In this exercise we ask at which shear strain between [11-20] and [0001] the band gap of SiC (P6_3mc) reaches 2.013 eV, within 0.020 eV. We answer the question with PBE calculations in VASP. The set of possible settings is fixed: runs can be made at 0, +1.8, +3.6 and +5.4 %, but not at any other value.

As a starting point we take +5.4 %, and the result is 1.708 eV. Run one took an extreme setting and fell short. Settings on one side are all that is left. Trying +1.8 % gives 1.956 eV. We are closer now, but not yet there, so we continue in the same direction to 0 % and obtain 2.023 eV. This lies within the tolerance of the target, so the search ends here. An interpolation between the runs places the exact value of 2.013 eV at about +0.27 %.